The aim is to identify which of 11 crystals of space group C2/m has a formation energy of -0.44 eV/atom, within 0.08 eV/atom. The formation energy is calculated for one candidate at a time with LDA in the unnamed code. The mean nearest-neighbour distance of each candidate is known from earlier calculations and is listed below.

```
candidate   mean nearest-neighbour distance (Å)
GeSn3Se2S6                                2.497
ZrSiGe2O8                                 1.832
Hf6C5N                                    2.277
ScAl3Ga2N6                                2.019
Ti6C5N                                    2.119
WSiGe2O8                                  1.835
Nb6C5N                                    2.181
Zr6C5N                                    2.310
AlCu                                      2.418
CaZn3O4                                   2.091
CoGe                                      2.342
```

In earlier results for crystals of space group C2/m, the mean nearest-neighbour distance and the formation energy mostly rise together: a larger mean nearest-neighbour distance goes with a higher formation energy. This trend is used in selecting the next candidate. The search begins with CaZn3O4, giving -1.99 eV/atom. Being below the target, the result points to a larger mean nearest-neighbour distance. For GeSn3Se2S6 (mean nearest-neighbour distance 2.497 Å), the calculation gave -0.41 eV/atom. This crystal reproduces -0.44 eV/atom within the tolerance and is therefore the one that was looked for.